Which of 11 crystals that contain bromine reaches a volume per atom of 12.139 Å³, within 0.700 Å³? We answer by computing candidates in turn with SevenNet-l3i5+D3(BJ) in SevenNet 0.13.0.

Each candidate is listed with its known mean atomic mass.

```json
[
  {"candidate": "Sn2I3Br (P3m1)", "mean atomic mass (u)": 116.3},
  {"candidate": "Rb2PdBr6 (Fm-3m)", "mean atomic mass (u)": 84.1},
  {"candidate": "SnH22C16Br6N2F2 (P-1)", "mean atomic mass (u)": 17.9},
  {"candidate": "Cd2BrCl3 (Fmm2)", "mean atomic mass (u)": 68.5},
  {"candidate": "HgBr2 (Cmc2_1)", "mean atomic mass (u)": 120.1},
  {"candidate": "Ca2I3Br (P3m1)", "mean atomic mass (u)": 90.1},
  {"candidate": "BiBrO (P4/nmm)", "mean atomic mass (u)": 101.6},
  {"candidate": "SnPbBr6 (P312)", "mean atomic mass (u)": 100.7},
  {"candidate": "Mg2BrCl3 (C2/m)", "mean atomic mass (u)": 39.1},
  {"candidate": "Bi2BrClO2 (Imma)", "mean atomic mass (u)": 94.2},
  {"candidate": "RbLiBrCl (R3m)", "mean atomic mass (u)": 51.9}
]
```

In earlier results for crystals that contain bromine, a higher mean atomic mass usually accompanies a larger volume per atom. Candidates are chosen with this in mind.

The search begins with Sn2I3Br. Its volume per atom is 38.641 Å³.

The result is too high. We therefore pick a crystal with a lower mean atomic mass: SnH22C16Br6N2F2, at 17.9 u. It gives 11.984 Å³.

With this result inside the tolerance, the search identifies this crystal and stops.